**Biaxial strain in the (001) plane and the strain normal to the plane of NiPt3Si3Ge (Pm)**

The task is to find the biaxial strain in the (001) plane at which NiPt3Si3Ge (Pm) has a strain normal to the plane of 1.8 %, within 0.2 %. The runs use PBE in CP2K. The calculations can be done at -1.6, -0.8, +0.8 and +1.6 % and at no other setting.

First run: +0.8 %, giving -0.9 %. Because a crystal that is stretched in a plane usually gets thinner across it and the current value is too low, the next setting to try is -1.6 %. This yields 1.9 %. That meets the tolerance, and the search stops after two runs.